For GaB5As6 (Pmm2), the mean nearest-neighbour distance is to be brought to 2.101 Å, within 0.001 Å, by choosing the strain along [001] under uniaxial stress. Calculations with r2SCAN in GPAW 26.7.0 at different settings settle the question. Calculations are available only at -3, -2, -1 and 0 %, so the answer has to be chosen from among these settings.

The search opens with a run at 0 %, which gives 2.105 Å.

We know that stretching a crystal usually moves its atoms apart. With the value so far too high, this tells us to continue with -1 %, and that run yields 2.101 Å. This is within the tolerance, so the search ends here after two runs.